Finding the biaxial strain in the (001) plane that gives Al2GaIn3Sb6 (P-4m2) the strain normal to the plane we want

We run GPAW with PBEsol on Al2GaIn3Sb6 (P-4m2) and change the biaxial strain in the (001) plane until the strain normal to the plane lands on 1.2 %, within 0.2 %. Here the calculations cover -2, -1, +1 and +2 % and no other settings.

We begin with −2 %, which gives 2.1 %. Right now we are too high. Here the physics helps: a crystal that is stretched in a plane usually gets thinner across it. That points us to −1 %, which gives 1.1 %. We are within the tolerance now, so we can stop. In total it takes two runs.